Among 13 crystals of three elements, I want the one whose maximum zone-centre phonon frequency without LO shift comes to 560.2 cm⁻¹ within 8.0 cm⁻¹. The maximum zone-centre phonon frequency without LO shift is calculated with optB88-vdW in VASP, candidate by candidate.

For each candidate the volume per atom is already known from earlier calculations, as follows.

```
candidate,volume per atom (Å³)
AlRu2Mo (Heusler),14.303
ZrTiN2 (P4/mmm),11.014
Ca2AuAs (Heusler),23.483
KAuBr2 (P-3m1),29.309
TiPtSi (half-Heusler),17.125
NaLuSe2 (R-3m),24.628
Tl2BrCl (P4/mmm),30.054
Sr2AuAs (Heusler),27.518
HfAlAu (half-Heusler),20.537
In2AsP (P-4m2),27.904
Ba2AuAs (Heusler),31.537
TaNbW2 (Heusler),16.970
NaLuS2 (R-3m),21.594
```

For crystals of three elements, earlier results suggest that the maximum zone-centre phonon frequency without LO shift is mostly lower where the volume per atom is larger. I pick candidates on that basis.

1. The first crystal I calculate is KAuBr2, with a maximum zone-centre phonon frequency without LO shift of 148.4 cm⁻¹.
2. Since the value is too low, I pick ZrTiN2, whose volume per atom is smaller at 11.014 Å³. Result: 560.3 cm⁻¹.

This is the crystal sought. Search finished after two runs.